# Screening crystals of space group P4/nmm for a target Debye temperature

The task is to find which of 13 crystals of space group P4/nmm has a Debye temperature of 585.0 K, within 10.0 K. The Debye temperature is calculated for one candidate at a time with PBEsol in VASP. Values of mean nearest-neighbour distance for the candidates, as obtained in earlier calculations, are collected below.

\begin{tabular}{lr}
\hline
candidate & mean nearest-neighbour distance (Å) \\
\hline
NaLiS & 2.563 \\
TiCuMo & 2.611 \\
TaSiBi & 2.729 \\
NbSiAs & 2.594 \\
NaMgSb & 2.980 \\
BaAgTeF & 2.747 \\
HfTaC2 & 2.219 \\
TiCu & 2.566 \\
WSiAs & 2.556 \\
ZrCuPb2 & 2.865 \\
NaMgAs & 2.775 \\
NaMgP & 2.690 \\
CoCu & 2.429 \\
\hline
\end{tabular}

Among crystals of space group P4/nmm, a larger mean nearest-neighbour distance has in earlier results mostly gone with a lower Debye temperature, and the choice is made accordingly. The search begins with NaMgP, which gives 404.9 K. The result is too low. The next candidate therefore has a smaller mean nearest-neighbour distance: CoCu, at 2.429 Å, which gives 432.6 K. This is below the target, so a crystal with a smaller mean nearest-neighbour distance is taken next: HfTaC2, with a mean nearest-neighbour distance of 2.219 Å. It gives 582.1 K. The result agrees with the target of 585.0 K within the tolerance, and this crystal is therefore the one that was sought.